**Finding the biaxial strain in the (001) plane that gives TlAg3Se2 (C2/m) a chosen band gap**

For TlAg3Se2 (C2/m), the band gap should reach 0.917 eV, within 0.007 eV. The biaxial strain in the (001) plane needed is found with HSE06@PBE in GPAW. The structures were relaxed beforehand with r2SCAN. The choice is limited to -2.4, -1.6, -0.8 and 0 %, since runs are possible only there.

The search starts at 0 %, which gives 1.062 eV. At the first setting, which lies at one end of those available, the value is too high. It follows that the next candidate is -0.8 %. This run gives 1.007 eV.

The last two runs, joined by a straight line, point to about -2.11 %. At -2.4 %, the nearest available setting, the value is 0.921 eV. At -2.4 %, with 0.921 eV, the target of 0.917 eV is met after three runs.